## Finding the share of Sn replaced by Ge that gives SiSnC2 (R3m) a chosen lattice parameter c

This section finds the share of Sn replaced by Ge at which the lattice parameter c of SiSnC2 (R3m) comes to 16.46 Å, within 0.05 Å, using calculations with PET-MAD-S 1.6 in UPET 0.3.1. Calculations are available only at 0, 25, 50, 75 and 100 %.

At 100 %, the first calculation gives 15.48 Å.

The search began at the end of the range of settings, where the result came out too low. This leaves settings on one side only. With 75 % the calculation gives 15.72 Å.

The direction was right, but the step was too short. A run at 50 %, further along, gives 15.96 Å.

Going further in the same direction, the next run is at 25 %, which gives 16.21 Å.

That moved toward the target without reaching it. The next run goes further, to 0 %, and gives 16.44 Å.

The target is reached within the tolerance, and the search finishes here.